The task is to find which of 10 crystals that contain sulfur has an effective hole mass of 0.80 mₑ, to within 0.05 mₑ. We work through the candidates one by one. The calculations use optB88-vdW in VASP. The crystal structures were relaxed with PBEsol before these calculations.

Earlier calculations give the band gap for each candidate. They are listed in the table below.

```
candidate   structure  band gap (eV)
NbCu3S4         P-43m           1.68
NaNbS2       P6_3/mmc           0.64
Mg3Te2S         P-3m1           0.49
LiCrS2           C2/m           0.84
VCu3S4          P-43m           1.05
BaSO3            Pnma           4.67
Ge5Te2Se2S         Cm           0.35
Mg2Cd2SO3      P4/mmm           0.30
TaCu3S4         P-43m           1.93
Cu4SiCS6           C2           0.74
```

The choice was guided by earlier results for crystals that contain sulfur. In that group, those with a larger band gap mostly have a larger effective hole mass.

1. First we calculate Cu4SiCS6. It gives 0.65 mₑ.
2. That value is too low. We move to a larger band gap and take VCu3S4, whose band gap is 1.05 eV. The result is 0.72 mₑ.
3. Fitting a straight line to the last two results, we expect the target at a band gap of about 1.40 eV. The best match left is NbCu3S4, with 1.68 eV. This gives 0.77 mₑ.

That matches the target of 0.80 mₑ within the tolerance. The search ends with this crystal.